Our target is a minimum direct gap of 1.73 eV for SrSiGePbO6 (Pmmm), within 0.05 eV. We vary the biaxial strain in the (001) plane and calculate each setting with LAK in VASP. PBEsol supplies the relaxed structures on which these calculations rest. Runs are available at -1.5, 0, +1.5 and +3 % and at no other setting, so the answer must be one of these.

Our first setting is 0 %. It gives 2.09 eV.

The result is above the target. To find the direction, we run at +1.5 % as well, and obtain 1.73 eV. This is within the tolerance, so the search stops here.